We search among 10 crystals with the Heusler structure that contain palladium for a crystal with a Grüneisen parameter of 2.359, within 0.040. We calculate the Grüneisen parameter for one candidate at a time with PBEsol in VASP.

The table below gives the formation energy of every candidate from earlier calculations.

```json
[
  {"candidate": "LiIn2Pd", "formation energy (eV/atom)": -0.4864},
  {"candidate": "TiAlPd2", "formation energy (eV/atom)": -0.7722},
  {"candidate": "LuInPd2", "formation energy (eV/atom)": -0.8363},
  {"candidate": "LiHfPd2", "formation energy (eV/atom)": -0.6043},
  {"candidate": "HfAlPd2", "formation energy (eV/atom)": -0.8399},
  {"candidate": "LiAl2Pd", "formation energy (eV/atom)": -0.6501},
  {"candidate": "LuPd2Sn", "formation energy (eV/atom)": -0.8911},
  {"candidate": "LiPd2Ge", "formation energy (eV/atom)": -0.6199},
  {"candidate": "YPd2Sn", "formation energy (eV/atom)": -0.8973},
  {"candidate": "HfInPd2", "formation energy (eV/atom)": -0.7200}
]
```

The choice of candidates follows a trend seen in earlier results for crystals with the Heusler structure that contain palladium. In these, a higher formation energy usually comes with a smaller Grüneisen parameter.

The first candidate is HfAlPd2, whose Grüneisen parameter comes out at 2.444.

The result lies above the target, which points to LuInPd2 with its higher formation energy of -0.8363 eV/atom. It yields 2.383.

This crystal fulfils the criterion, which concludes the search.